The hunt for a set degree of spin polarisation near the Fermi level among crystals that contain yttrium

Among 15 crystals that contain yttrium, the aim is one with a degree of spin polarisation near the Fermi level of 26 %, give or take 4 %. The degree of spin polarisation near the Fermi level is calculated with PBE in CP2K for one candidate after another. Before these calculations, the crystal structures had been relaxed with PBEsol.

The mean atomic mass of every candidate is already known and is listed below.

| candidate | structure | mean atomic mass (u) |
|---|---|---|
| YNbFe4 | F-43m | 68 |
| YNi5 | P6/mmm | 64 |
| YCrGe2 | Cmcm | 72 |
| YTiAl2O6 | P4/mmm | 29 |
| YFe2 | cubic Laves | 67 |
| YFeO3 | cubic perovskite | 39 |
| BaYCrCuO5 | P4mm | 47 |
| BaYMnCuO5 | P4mm | 47 |
| LaYV2O6 | P-3m1 | 43 |
| YTiO3 | R-3c | 37 |
| YTiAl2O6 | R32 | 29 |
| YHfFe4 | F-43m | 82 |
| YScFe4 | F-43m | 60 |
| YVO3 | cubic perovskite | 38 |
| YZrFe4 | F-43m | 67 |

For crystals that contain yttrium, earlier calculations suggest that the degree of spin polarisation near the Fermi level is mostly lower when the mean atomic mass is higher. The choice of candidates follows that trend.

1. Starting with BaYCrCuO5, the calculation gives 76 %.
2. Since the value is above the target, YNbFe4 follows, its mean atomic mass of 68 u being higher. It returns 14 %.
3. The last two points suggest, along a straight line, a mean atomic mass near 64 u. Among those left, YNi5 is closest at 64 u, and its result is 27 %.

This crystal fits, and the search ends here.